# Setting the density of Y2Sc3N5 (R-3m) by adjusting the biaxial strain in the (0001) plane

Using PBE as run in VASP, calculations are performed for Y2Sc3N5 (R-3m) at several values of the biaxial strain in the (0001) plane until its density lies within 0.020 g/cm³ of 5.070 g/cm³. It should be kept in mind that the runs are restricted to the settings -4.5, -3, -1.5 and 0 %.

Starting at -3 %, the calculation returns 5.205 g/cm³. Stretching a crystal usually lowers its density, as is known from physics. With the current value too high, this fixes the side on which the next setting lies, and 0 % was therefore run. Its result was 4.965 g/cm³.

A straight line through the last two results reaches the target at about -1.3 %. The nearest available setting is -1.5 %, which gives 5.083 g/cm³. This result lies close enough to the target, so no further runs are needed.